Calculations with PBE in GPAW determine the strain along [110] under uniaxial stress at which the density of Nb3Sb (Pm-3n) comes to 8.98 g/cm³, within 0.01 g/cm³. Runs are available only at -1, 0, +1 and +2 %.

A first calculation at 0 % yields 9.01 g/cm³. So far the value was too high. The next setting, +1 %, lies on the side indicated by the fact that stretching a crystal usually lowers its density. Its result was 8.98 g/cm³. This meets the target of 8.98 g/cm³ within the tolerance, and the search stops after two runs.